We look for the strain along [110] under uniaxial stress that brings the mean nearest-neighbour distance of InP (zinc blende) to 2.576 Å within 0.001 Å, using GFN1-xTB in tblite 0.8.0. Runs are possible at -3, -2, -1 and 0 %, and at no other setting.

A first run at 0 % returns 2.587 Å.

We know that stretching a crystal usually moves its atoms apart. With the current value too high, this points to -2 %, which yields 2.576 Å.

That is close enough to the target 2.576 Å, and the search ends. It takes two runs in total.